### AgCNO (Cmcm): finding the biaxial strain in the (010) plane that gives the wanted density

At which biaxial strain in the (010) plane does the density of AgCNO (Cmcm) reach 4.243 g/cm³, within 0.006 g/cm³? I answered this with r2SCAN+D3(BJ) calculations in the unnamed plane-wave code. The only settings available for runs are -0.8, 0, +0.8 and +1.6 %.

I started at −0.8 %, which gives 4.280 g/cm³. The result so far is too high. Since stretching a crystal usually lowers its density, I moved to +0.8 %, which gives 4.193 g/cm³.

By a straight line through the two latest results the target lies at about −0.12 %. At 0 %, the closest available, I get 4.243 g/cm³. The target of 4.243 g/cm³ is met within the tolerance, and the search stops.